**A target shear modulus among crystals that contain barium**

One of 11 crystals that contain barium is to be found whose shear modulus is 98.8 GPa, to within 4.0 GPa. MACE-MPA-0 calculations in MACE treat one candidate at a time.

From earlier calculations, the candidates have the following formation energies:

```
candidate           formation energy (eV/atom)
BaCuRuAs2 (I-4m2)                        -0.50
BaCaSn2O6 (Fm-3m)                        -2.27
Ba2ScBiO6 (Fm-3m)                        -2.56
Ba3CaSb2O (P4/mmm)                       -1.19
CsBaI3 (Cmcm)                            -1.86
BaHf2PbO6 (Pmm2)                         -3.13
Ba2HfTiO6 (Fm-3m)                        -3.37
Ba3Nb2SnO9 (P-3m1)                       -2.71
Ba2PbBiO6 (C2/m)                         -1.92
Ba3Hf2TiO9 (P-3m1)                       -3.42
BaSrAl8 (Cmmm)                           -0.23
```

Since earlier results for crystals that contain barium mostly pair a higher formation energy with a lower shear modulus, the search is guided by the formation energy.

The search starts with BaHf2PbO6, which gives 79.1 GPa. Since the value is too low, the next candidate has a lower formation energy: Ba3Hf2TiO9, with -3.42 eV/atom. Result: 96.4 GPa. This matches the target of 98.8 GPa, so this crystal is the one sought. The search ends after two runs.